Using r2SCAN+D3(BJ) in VASP, we look for the pressure at which TiPtTe4 (P2/m) has a volume per atom of 26.1 Å³, give or take 0.1 Å³. The settings we can compute are limited to 0, 0.5, 1 and 1.5 GPa.

At 0 GPa, the first run gives 26.8 Å³. So far the result is too high. We know that pressure lowers the volume per atom, and that points the search toward 0.5 GPa. The run with 0.5 GPa gave 26.5 Å³.

A linear estimate based on the last two runs gives about 1.17 GPa. The closest available choice is 1 GPa, which yields 26.1 Å³. With that, the result is within the tolerance and the search is done.